### The maximum zone-centre phonon frequency without LO shift of MoS2 (P6_3/mmc) as a function of biaxial strain in the (0001) plane, with a search for a target value

Here I determine, with PBE+D3(BJ) calculations in GPAW, the biaxial strain in the (0001) plane at which MoS2 (P6_3/mmc) has a maximum zone-centre phonon frequency without LO shift of 465.0 cm⁻¹ within 0.9 cm⁻¹. Only the settings 0, +1.2, +2.4 and +3.6 % can be calculated here.

Starting at 0 %, I get 470.4 cm⁻¹. At the extreme setting used first, the computed value is too high. The remaining settings lie on a single side, and +1.2 % is taken next. It gives 464.9 cm⁻¹. This falls within the tolerance, so I ended the search. Between the runs, interpolation gives about +1.18 % for exactly 465.0 cm⁻¹.